### Selection of a crystal with a target density from crystals that contain tungsten

To find which of 10 crystals that contain tungsten has a density of 13.25 g/cm³ within 0.20 g/cm³, calculations with MACE-MPA-0 in MACE were carried out candidate by candidate.

The mean atomic mass of each candidate is already known and is listed below.

| candidate | mean atomic mass (u) |
|---|---|
| Ti2CoCu3W2 (I4mm) | 89.1 |
| TaWSi4 (Cmmm) | 79.5 |
| WMoSb2 (P-3m1) | 130.8 |
| Li2WPbO6 (P4/m) | 50.1 |
| CrW2CN2 (Amm2) | 76.6 |
| TiVWGe6 (P2) | 79.8 |
| Co4W4B2AsP (Pm) | 91.6 |
| HfW2MoN4 (P-3m1) | 87.3 |
| HfWCN (R3m) | 97.1 |
| W3MoSi8 (Cmmm) | 72.7 |

Earlier results for crystals that contain tungsten show that those with a higher mean atomic mass mostly have a higher density. This relation was used to guide the choice of candidates. The calculation for TaWSi4, taken first, gave 9.53 g/cm³. Too low a result led to the choice of a crystal with a higher mean atomic mass, namely Co4W4B2AsP (91.6 u), which yielded 13.36 g/cm³. With this, the sought crystal was found after two runs in total.